This section asks one question. What strain along [1-100] under uniaxial stress gives HgCdSe2 (P3m1) a transverse strain of 0.56 %, within 0.06 %? Runs with PBE in SIESTA 5.4.2 settle it. We can compute results at -1.5, -0.75, +0.75 and +1.5 %, and at no other setting.

The search begins at +1.5 %, with a result of −0.57 %.

A value that is too low calls for a change of setting. Since a crystal that is stretched in one direction usually shrinks across it, the change went toward +0.75 %. This gave −0.29 %.

Drawing a straight line through the last two results gives about −1.53 %. The run at −1.5 %, the nearest setting, yields 0.57 %.

This is close enough to the target of 0.56 %. The search stops here.

All runs described above are listed here in order.

| strain (%) | transverse strain (%) |
|---|---|
| 1.5 | −0.57 |
| 0.75 | −0.29 |
| −1.5 | 0.57 |